# Phonon-limited hole mobility at 300 K of Si (diamond) as a function of shear strain between [001] and [110]

We search for the shear strain between [001] and [110] that brings the phonon-limited hole mobility at 300 K of Si (diamond) to 2380.13 cm²/(V s). The tolerance is 90.00 cm²/(V s). All runs use r2SCAN in VASP. Mobilities combine HSE06 bands (VASP) with GGA electron–phonon couplings (Quantum ESPRESSO). Calculations can be done for 0, +1.5, +3 and +4.5 % and for no other setting.

The first run, at 0 %, gives 609.39 cm²/(V s). The first run sat at the edge of the available settings. Its value came out too low. All remaining candidates lie on one side, and +1.5 % is next. It yields 1303.19 cm²/(V s). A linear estimate from the last two runs points to about +3.8 %. We run at +4.5 %, the closest setting available. The result is 2323.37 cm²/(V s). This result meets the target. The search stops after three runs.